Searching crystals of space group R3m for a given maximum zone-centre phonon frequency without LO shift

The task is to find, among 12 crystals of space group R3m, a crystal whose maximum zone-centre phonon frequency without LO shift is 749.21 cm⁻¹ to within 40.00 cm⁻¹. I run PBEsol calculations in the unnamed code for one candidate after another.

For every candidate I already know the mean atomic mass, as the following table shows.

```
candidate,mean atomic mass (u)
WMoGe,117.47
Al2InB2N5,26.04
Al2GaInBP5,40.42
Al2GaInBN5,31.94
Si4Sn,46.21
Ga3In2Sb5,104.76
ZnTe,96.49
ZrVWC2,70.01
AlGaIn2Sb4,101.67
TiWGe,101.45
ZrSiC2,35.83
Zn3CdSe2S2,66.33
```

I choose the next candidate using a trend from earlier results: in crystals of space group R3m, a higher mean atomic mass mostly comes with a lower maximum zone-centre phonon frequency without LO shift.

1. First I calculate TiWGe, which gives 283.37 cm⁻¹.
2. To bring the value up, I go to a crystal with a lower mean atomic mass: Zn3CdSe2S2 (66.33 u). It gives 330.74 cm⁻¹.
3. Too low, so the next candidate should have a lower mean atomic mass. I pick Al2InB2N5, with 26.04 u, which gives 1173.17 cm⁻¹.
4. A straight line through the last two results puts the target at a mean atomic mass of about 46.32 u. Of the crystals left, Si4Sn comes nearest, with 46.21 u, and it gives 478.15 cm⁻¹.
5. The linear estimate from the last two results is a mean atomic mass of about 38.34 u. Among the remaining crystals, Al2GaInBP5 with 40.42 u is nearest, and its result is 705.24 cm⁻¹.
6. If I draw a straight line through the last two results, the target falls at a mean atomic mass of about 39.30 u. The closest remaining candidate is ZrSiC2, at 35.83 u, and it yields 763.32 cm⁻¹.

With this crystal I have found the one with 749.21 cm⁻¹, after six runs in all.